# Density of TiMoSi4 (F222) as a function of strain along [100] under uniaxial stress

For TiMoSi4 (F222), which strain along [100] under uniaxial stress gives a density of 5.210 g/cm³? Within 0.007 g/cm³ is close enough. Calculations with PBEsol in VASP will tell. Only a fixed set of settings is allowed: -2, -1, 0, +1 and +2 %.

Run one, at 0 %, returns 5.246 g/cm³.

So far the value is too high. Since stretching a crystal usually lowers its density, the search moves to +2 %. The result is 5.176 g/cm³.

A linear estimate from the last two points puts the target near +1.0 %. We run at +1 %, the closest setting on offer, and get 5.211 g/cm³.

This is within the tolerance, so the search ends.